The density of ZrTiSi4 (F222) as a function of biaxial strain in the (010) plane

The aim was to find the biaxial strain in the (010) plane at which the density of ZrTiSi4 (F222) came to 4.53 g/cm³, within 0.01 g/cm³. The runs used PBE in CP2K. Only a fixed set of settings was available for the simulations: -1.6, -0.8, 0, +0.8 and +1.6 %.

At 0 %, the starting point, the result was 4.49 g/cm³. The value so far was too low. Since stretching a crystal usually lowers its density, the next run used -1.6 %, which gave 4.61 g/cm³. According to a linear estimate from the last two points, the target lay at about -0.53 %. The run at -0.8 %, the nearest setting, gave 4.55 g/cm³. No setting hit the mark. The neighbours -0.8 % and 0 % bracketed 4.53 g/cm³, yet both missed by more than the tolerance allowed. Of the two, -0.8 % came closest, with 4.55 g/cm³, and a straight line through both results crossed the target near -0.53 %.